The task is to find the biaxial strain in the (0001) plane that brings the minimum direct gap of GaBAs2 (R3m) to 0.816 eV, within 0.010 eV, using LAK in VASP. Here the choice is fixed in advance: a run is possible at -2.25, -1.5, -0.75 and 0 % and at no other setting.

First we try 0 %, which gives 0.686 eV.

Look at where we started: an end of the range, and the value was already too low. Only one direction is left, so we go to -1.5 %, which gives 0.814 eV.

Close enough to 0.816 eV, and the search ends after two runs.